## Search among crystals of space group I-4 for a set band gap

There are 12 crystals of space group I-4. We need one with a band gap of 3.06 eV within 0.10 eV. Each candidate is run separately with PBE in VASP 6.6.1.

The candidates and their volume per atom, as found in earlier calculations, are as follows.

```
candidate   volume per atom (Å³)
LuYV2O8                     11.8
Al5AsP4                     21.4
GaInCdSe4                   28.4
BaCaW2O8                    15.5
BaNiSnTe4                   32.2
ZnCdSn2Sb4                  34.4
BaCoSnTe4                   36.1
MgHg4Te4Se                  35.1
TaNbAl2O8                    9.8
GeSnO4                      19.6
Cu2HgSnSe4                  25.6
LiPbBO4                     12.2
```

In earlier results for crystals of space group I-4, volume per atom and band gap mostly move in opposite directions. A larger volume per atom points to a smaller band gap. The next candidate is picked on that basis.

First candidate: GaInCdSe4. Its band gap is 1.11 eV.

Too low. Next is a crystal with a smaller volume per atom: LiPbBO4, at 12.2 Å³. It gives 1.29 eV.

Too low. We choose TaNbAl2O8, with a smaller volume per atom of 9.8 Å³. It gives 3.00 eV.

The target was 3.06 eV. This crystal meets it, so the search stops.